## Matching a target band gap within crystals that contain titanium

The task is to find, among 9 crystals that contain titanium, one with a band gap of 3.92 eV to within 0.07 eV. I run G0W0@PBEsol in VASP for one candidate after another. The geometries come from a prior relaxation carried out with HSE06.

The candidates and their known mean atomic mass are as follows.

```
candidate           mean atomic mass (u)
Ca2TiPtO6 (I4/m)                   41.91
SrSc2TiO6 (P4/mmm)                 32.14
SrCaTiPtO6 (I-4)                   46.66
Ba2TiSnO6 (P4mm)                   53.72
Ba2HfTiO6 (P4mm)                   59.70
PbTiO3 (P4mm)                      60.61
Ba2ZrTiO6 (P4mm)                   50.97
Sr2TiPtO6 (I4/m)                   51.42
TiZn2SnO6 (R3)                     39.33
```

Among crystals that contain titanium, a higher mean atomic mass has mostly gone with a larger band gap in earlier results, and this guides my choice.

I start with Sr2TiPtO6, which gives 2.60 eV. Since this falls short, the next candidate should have a higher mean atomic mass. I choose PbTiO3, at 60.61 u, and get 3.93 eV. The result lies within the tolerance, so this crystal is the one sought.